### Finding the shear strain between [100] and [001] that gives Al3CoNi2 (P4/mmm) a target mean nearest-neighbour distance

We want to find the shear strain between [100] and [001] that brings the mean nearest-neighbour distance of Al3CoNi2 (P4/mmm) to 2.447 Å, give or take 0.003 Å, using PBE+rVV10L in VASP 6.6.1. Runs can be done at 0, +2.25, +4.5 and +6.75 %, but not at any setting in between or beyond.

A first calculation at 0 % yields 2.484 Å. Starting at one end of the range gave a value above what we want. From here the search can only go one way, so we try +4.5 %. The result is 2.448 Å. That is close enough to the target of 2.447 Å, so the search ends after two runs.